Here it is shown how one of 11 crystals of space group R3m can be found with a volume per atom within 0.60 Å³ of 27.08 Å³. Each calculation is made with LDA in CP2K 2026.2 and covers a single candidate.

For all candidates, the mean atomic mass is known in advance. It is given in the table below.

| candidate | mean atomic mass (u) |
|---|---|
| GeSn2C | 81 |
| ScAlSb2O6 | 41 |
| Si4SnC5 | 29 |
| GaBAs2 | 58 |
| MgHgSe2 | 96 |
| Zr4N3 | 58 |
| Hg2PBr | 128 |
| CdGeP2 | 62 |
| Ge2BiSbTe5 | 124 |
| Si2GeSn2 | 73 |
| MgCdSeS | 62 |

Among crystals of space group R3m, a higher mean atomic mass has mostly been found together with a larger volume per atom in earlier results. The search is guided by this rule. To begin with, the volume per atom of Hg2PBr is calculated. It is 28.14 Å³. The value is too high. The next candidate is therefore Ge2BiSbTe5, whose mean atomic mass of 124 u is lower, and 29.77 Å³ is found for it. With Ge2BiSbTe5, the search has moved away from the target, contrary to the rule of thumb. Mean atomic mass is thus only a rough guide, and further candidates are tried. A lower mean atomic mass should bring the value down, so MgHgSe2 is chosen, with 96 u. Its result is 27.02 Å³. The target, 27.08 Å³, is met within the tolerance, so the search ends with this crystal after three runs.